## Selecting one of the crystals of space group P2/m that contain sulfur by its density

We search 12 crystals of space group P2/m that contain sulfur for a density of 4.5 g/cm³ within 0.1 g/cm³. The density of each candidate is calculated separately with PBE in SIESTA.

The table gives the known mean atomic mass for every candidate.

```
candidate	mean atomic mass (u)
Mg4TeSeS2	45.99
Pb8TeSe6S	143.19
La4SeSO4	73.07
FeReS4	61.72
CrReS4	61.07
NaCrTeS4	47.26
NiReS4	62.19
NaNbCrS4	42.30
Li2HfNiS4	47.41
Li2ZrNiS4	36.50
ZnReS4	63.31
NaCrWS4	55.30
```

The choice of candidates is guided by earlier results for crystals of space group P2/m that contain sulfur. In these, the density is mostly higher when the mean atomic mass is higher. Candidate 1 is NaCrTeS4. Its density is 3.2 g/cm³. Since the value is too low, La4SeSO4 is taken next for its higher mean atomic mass of 73.07 u. The result is 5.9 g/cm³. A linear estimate from the last two results places the target near a mean atomic mass of 59.69 u. The closest remaining candidate is CrReS4, at 61.07 u, which gives 6.6 g/cm³. Against expectation, the result for CrReS4 is further from the target. The mean atomic mass gives only a rough guide. Since the value is too high, Li2HfNiS4 is taken next for its lower mean atomic mass of 47.41 u. The result is 4.6 g/cm³. This crystal meets the target within the tolerance. The search is complete.